The goal is a mean nearest-neighbour distance of 2.1770 Å for Sr2ZrSnO6 (P4/m), within 0.0010 Å. The setting varied is the biaxial strain in the (110) plane. Calculations use PBEsol in SIESTA 5.4.2. Runs are possible only at the following settings: -1, -0.5, 0, +0.5 and +1 %.

At 0 %, the first run gives 2.1805 Å. The value so far is too high. Since stretching a crystal usually moves its atoms apart, the next setting is taken from the side this points to. That setting is -1 %. It gives 2.1668 Å. One result at -1 % and one at 0 % lie on either side of the target. A run at -0.5 % falls between these settings. Its result is 2.1737 Å. The target of 2.1770 Å lies between the results for -0.5 % and 0 %. These two settings are neighbours in the available range. Neither result is within the tolerance. The closest is -0.5 %, with 2.1737 Å. A straight line between the two results reaches the target at about -0.26 %.